Which of 8 films that contain nitrogen has an ionisation energy of 2.8 eV, within 0.1 eV? The ionisation energy is calculated with LAK in VASP 6.6.1, one candidate at a time. Relaxation of the structures had been done with r2SCAN in advance. Each candidate's band gap, known from earlier calculations, is given in the following table.

```
candidate      crystal structure    film  band gap (eV)
Sc2AlN3(001)                C2/m  17.7 Å            1.2
CaCN2(11-20)                R-3m   7.4 Å            3.2
B3P2N(100)                  Imm2   9.0 Å            1.6
GaAlN2(11-20)                R3m   9.4 Å            2.6
Al2PN(11-20)                 R3m   5.2 Å            1.4
ScGaN2(11-20)               P3m1  10.1 Å            2.2
Hf2N2O(001)                 C2/c   4.8 Å            0.5
Sc4AlN5(010)                Immm   8.9 Å            1.0
```

For films that contain nitrogen, earlier results indicate that the ionisation energy is mostly higher where the band gap is larger, which informs the choice of candidate.

For the first candidate, Sc4AlN5(010), the result is 3.9 eV. Too high. Next comes Hf2N2O(001), whose band gap is smaller at 0.5 eV, and it gives 2.8 eV. With the target of 2.8 eV met within the tolerance, this crystal is the one that was looked for.